Among 14 crystals that contain lanthanum, a crystal with a formation energy of −2.4581 eV/atom, within 0.1000 eV/atom, is sought. The candidates are calculated individually with r2SCAN in the unnamed plane-wave code. The candidates and their mean atomic mass, which is already known, are given below.

| candidate | structure | mean atomic mass (u) |
|---|---|---|
| KLaHf2O6 | Fm-3m | 63.10 |
| KLaH2 | P-3m1 | 45.01 |
| LaGaRu | P4/nmm | 103.23 |
| LaMg2TaO6 | P4/mmm | 46.45 |
| NaLaZr2O6 | Imm2 | 44.03 |
| LaRhSi | P2_13 | 89.97 |
| LaAl2BiO6 | I-42m | 49.78 |
| La3Tl | Cu3Au type | 155.28 |
| KLaRu2O6 | Amm2 | 47.61 |
| La7Sc | P-6m2 | 127.17 |
| La2MnNiO6 | R-3 | 48.74 |
| NaLaTi2O6 | Cmmm | 35.36 |
| LaYGa2O6 | R32 | 46.33 |
| La4SeS3 | Pm-3m | 91.35 |

Previous calculations on crystals that contain lanthanum show that a higher formation energy is mostly found together with a higher mean atomic mass. The next candidate is chosen with this in mind. The first candidate is KLaHf2O6, with a formation energy of −3.4498 eV/atom. The last value being too low, La4SeS3 follows, with a higher mean atomic mass of 91.35 u. It returns −2.3956 eV/atom. The search concludes with La4SeS3, which gives −2.3956 eV/atom. In all, two runs were made.